**Searching crystals of four elements for a target formation energy**

Among 10 crystals of four elements, we looked for a formation energy of 0.436 eV/atom, within 0.070 eV/atom. The formation energy was computed with PBE in CP2K for one candidate at a time. Earlier calculations provide the volume per atom for all candidates. The table lists them.

| candidate | volume per atom (Å³) |
|---|---|
| Pd2PtRuSi4 (Pm) | 14.8 |
| Li2TaSbO6 (P4/m) | 11.6 |
| GeSnSb4Se8 (P1) | 30.4 |
| NiPdPt4Si3 (Pm) | 14.2 |
| Ca2ScVO6 (P2_1/c) | 11.9 |
| Al6Ni4CuPt (Pm) | 12.8 |
| HfGeSnC (R3m) | 20.2 |
| Rb2LaLuS4 (C2/m) | 28.9 |
| Na2SrTa2Te7 (I4/mmm) | 35.6 |
| TiTaCoRu (P4mm) | 14.7 |

For crystals of four elements, earlier results show that the formation energy is mostly higher where the volume per atom is larger. The search made use of this. TiTaCoRu was calculated first. It gives -0.418 eV/atom. To raise the result, we chose HfGeSnC, whose volume per atom is larger (20.2 Å³). This gives 0.475 eV/atom. This is the crystal that was sought.